Among 10 crystals that contain titanium, you look for a shear modulus of 23 GPa, with a tolerance of 3 GPa. The calculations run one by one in SevenNet 0.13.0 with SevenNet-l3i5+D3(BJ). The following table shows, for each candidate, the volume per atom that earlier calculations report.

```
candidate,structure,volume per atom (Å³)
TiSnSe4,P3m1,23.585
TiSiO4,F-43m,20.836
NaTi2BiO6,P4mm,12.386
MgHfTiO5,C2/m,12.352
BaSrZrTiO6,F-43m,13.589
Sr2HfTiO6,P4mm,13.110
HfTiBr8,P2,30.718
Ti2SN2,Cmc2_1,16.891
TiSiO4,P2,15.292
Ba2TiPbO6,Fm-3m,14.459
```

Among crystals that contain titanium, those with a larger volume per atom mostly have a lower shear modulus in earlier results, and this guides our choice.

You start with NaTi2BiO6, which gives 35 GPa. That is too high, so the next candidate has a larger volume per atom: Ba2TiPbO6, with 14.459 Å³. It gives 79 GPa. Ba2TiPbO6 goes against the rule of thumb and takes the value further from the target. Clearly the volume per atom alone does not decide, and you carry on. Since the value exceeds the target, TiSnSe4 comes next, with a larger volume per atom of 23.585 Å³. It gives 14 GPa. From a linear estimate, the target sits at a volume per atom of about 22.321 Å³. TiSiO4 (F-43m), with 20.836 Å³, is the nearest candidate left and gives 24 GPa. The value is close enough to 23 GPa, so this crystal is the answer.